The question is which strain along [100] under uniaxial stress brings the band gap of GeSnO4 (Pmn2_1) to 0.667 eV, within 0.010 eV. Calculations with PW91 in GPAW 26.7.0 answer it. Before these calculations, each structure was relaxed with PBEsol. The available settings are -2, -1, 0, +1 and +2 %. No others can be run.

First setting: 0 %. Result: 0.799 eV. Too high. A probe at +1 % is needed to find the direction. It yields 0.734 eV. Fitting a straight line to the last two points puts the target at about +2.0 %. The run at +2 %, the nearest option, gives 0.671 eV. The result lies within the tolerance. No further runs are needed.